**Finding the share of Te replaced by S that gives CdTe (zinc blende) a chosen volume per atom**

The target is a volume per atom of 30.29 Å³ for CdTe (zinc blende), within 0.50 Å³, and the variable to adjust is the share of Te replaced by S. Each run was a calculation with r2SCAN in the unnamed plane-wave code. In practice, runs were possible at the following settings and no others: 0, 25, 50, 75 and 100 %.

The first run, at 25 %, gives 32.57 Å³. As the value is too high and the right direction is not yet known, the next run was at 50 %. It gives 30.02 Å³. This is within the tolerance: 50 % gives 30.02 Å³, so two runs were enough to reach 30.29 Å³.